# Selecting among crystals that contain caesium by minimum optical phonon frequency

The aim is to find which of 16 crystals that contain caesium has a minimum optical phonon frequency of 24.2 cm⁻¹, to within 1.0 cm⁻¹. The minimum optical phonon frequency is calculated with PBEsol in the unnamed plane-wave code, one candidate at a time. The following table lists the bulk modulus of the candidates, drawn from calculations carried out earlier.

```
candidate	bulk modulus (GPa)
Cs5RbCl6 (P-3m1)	15
CsSb4F13 (I-4)	19
CsCr2P2 (I4/mmm)	40
Cs2TiBr3Cl3 (R3m)	11
Cs2CuAgO2 (C2/m)	22
Cs4Br3Cl (Im-3m)	16
CsY2CuS4 (Cmcm)	59
Cs2SeBr6 (Fm-3m)	12
CsAg2I3 (Cmcm)	11
Cs3NbO8 (I-42m)	30
Cs2ZrBr6 (Fm-3m)	11
Cs4HfGeCl12 (R-3m)	11
Cs2CuAuO2 (C2/m)	20
Cs2LiGaH4F2 (C2/m)	23
Cs4CdAsP (R3m)	13
Cs2HfI6 (Fm-3m)	11
```

Previous work on crystals that contain caesium shows that a higher bulk modulus usually goes with a higher minimum optical phonon frequency. Within crystals that contain caesium, this serves as a guide when choosing which candidate to calculate.

Beginning with Cs2CuAuO2, the result is 30.4 cm⁻¹. Since the result exceeds the target, Cs5RbCl6 is chosen next for its lower bulk modulus of 15 GPa. Its value is 24.0 cm⁻¹. Being within the tolerance, this crystal satisfies the search, and no further candidates are examined.